Among 12 crystals that contain hafnium, one with a formation energy within 0.10 eV/atom of -0.52 eV/atom is sought. Calculations with PBEsol in GPAW are run for one candidate at a time.

Known values of mean atomic mass for all candidates are listed here.

| candidate | mean atomic mass (u) |
|---|---|
| ZrHf2NbO8 (Pmm2) | 56 |
| HfWSi (P3m1) | 130 |
| ZrHfO4 (P2/c) | 56 |
| ZrHfSn2O6 (Pmm2) | 60 |
| HfCd2SnO6 (Cm) | 62 |
| HfTa3Si4 (Pmm2) | 104 |
| HfWMoC3 (P3m1) | 82 |
| HfTa3Se8 (I-42m) | 113 |
| HfNb3N4 (C2/m) | 64 |
| ZrHfCN (P3m1) | 74 |
| HfTiGe2 (Pmmn) | 93 |
| ZrHf3N2 (Amm2) | 109 |

Earlier results for crystals that contain hafnium show that those with a higher mean atomic mass mostly have a higher formation energy. This guides the choice of candidates.

A first calculation for HfCd2SnO6 yields a formation energy of -1.93 eV/atom. Since the value is below the target, a candidate with a higher mean atomic mass is chosen: HfTiGe2, at 93 u. Its result is -0.54 eV/atom. This crystal is the one that was looked for, found after two runs.